# Finding the pressure that sets the mean nearest-neighbour distance of SiGe (Cm)

At which pressure does the mean nearest-neighbour distance of SiGe (Cm) reach 2.428 Å, within 0.001 Å? GFN1-xTB calculations in tblite are used to find out. Runs are available only at 0, 1, 2 and 3 GPa.

A first calculation at 1 GPa yields 2.437 Å.

The last result is too high. Given that pressure usually brings the atoms closer together, the search continues with 3 GPa. The result there is 2.419 Å.

A linear estimate from the last two runs puts the target near 2.0 GPa. The closest setting available is 2 GPa, and it yields 2.428 Å.

The search is complete after three runs, since this value is within the tolerance.